Uniaxial stress of ScTaB2 (Pmn2_1) as a function of strain along [010] under uniaxial stress

For ScTaB2 (Pmn2_1), we searched for the strain along [010] under uniaxial stress at which the uniaxial stress equals -5.1 GPa to within 0.5 GPa, using PBEsol as implemented in VASP. Runs could be performed only at -1.5, -0.75, +0.75 and +1.5 %.

The first run, at +1.5 %, gives 5.0 GPa.
At this point the value is too high. It is known that more stretching needs more tensile stress. Following this, we chose +0.75 %, which gives 2.6 GPa.
Fitting a straight line to the last two points gives an estimate of about -1.66 %. The next run is at the nearest available setting, -1.5 %, and gives -5.4 GPa.
This value is close enough to the target of -5.1 GPa, and no further runs are needed.